Runs with LDA in CP2K 2026.2 determine at which biaxial strain in the (100) plane the volume per atom of Sb2Se3 (Pnma) comes to 25.943 Å³, within 0.040 Å³. Calculations can be run at -2, -1, 0, +1 and +2 % only.

The search starts at -2 %, with a result of 25.804 Å³. So far the result is too low, and because stretching a crystal usually gives it more volume, the search moves to 0 %: 26.135 Å³. A linear estimate through the last two results gives about -1.2 %. Nearest available is -1 %: 25.947 Å³. This meets the target within the tolerance. The search ends after three runs.